### Volume per atom of B2SbAs (R3m) as a function of strain along [0001] under uniaxial stress

Problem: find the strain along [0001] under uniaxial stress at which the volume per atom of B2SbAs (R3m) reaches 15.9 Å³ within 0.1 Å³. The volume per atom is calculated with PET-OMat-S+D3(BJ) in UPET 0.3.1. Only the settings -3, -1.5, 0, +1.5 and +3 % can be computed.

Run 1: at 0 %, result 15.7 Å³. Present result: too low. Relevant relation: stretching a crystal usually gives it more volume. Next setting: +3 %. Result at +3 %: 16.1 Å³. A straight line through the two most recent runs puts the target at roughly +1.5 %. The next run uses +1.5 %, the closest possible setting, and yields 15.9 Å³. The deviation from 15.9 Å³ is within the tolerance. The search is complete after three runs.

A complete record of the runs, in the order carried out, is given below.

```
strain (%),volume per atom (Å³)
0,15.7
3,16.1
1.5,15.9
```